For 14 crystals of three elements, the maximum zone-centre phonon frequency without LO shift is not yet known. The crystal that reaches 280.62 cm⁻¹, within 20.00 cm⁻¹, is located by calculating the candidates successively with vdW-DF-cx in SIESTA.

The table below gives, for each candidate, the bulk modulus obtained in earlier calculations.

```
candidate	structure	bulk modulus (GPa)
ZnGeN2	R3m	157
Sc2AlN3	I-4m2	160
ScPdP	half-Heusler	129
CaAl2S4	spinel	73
InB3Sb4	P-43m	78
GaTlSb2	P-4m2	39
RbCdSb	P4/nmm	25
In2SbP	P-4m2	50
ZnSiN2	P3m1	177
NaLi2P	Heusler	38
HfNiSi	half-Heusler	165
GaInS2	P-6m2	35
CaSiF6	Fm-3m	64
In2SbAs	P-4m2	47
```

Among crystals of three elements, a higher bulk modulus has generally gone together with a higher maximum zone-centre phonon frequency without LO shift in earlier results, and the search makes use of this.

1. CaAl2S4 is calculated first and gives 404.41 cm⁻¹.
2. This is too high, so a crystal with a lower bulk modulus is taken next: In2SbP, whose bulk modulus is 50 GPa. It gives 277.54 cm⁻¹.

This crystal is the one sought, and the search concludes after two runs.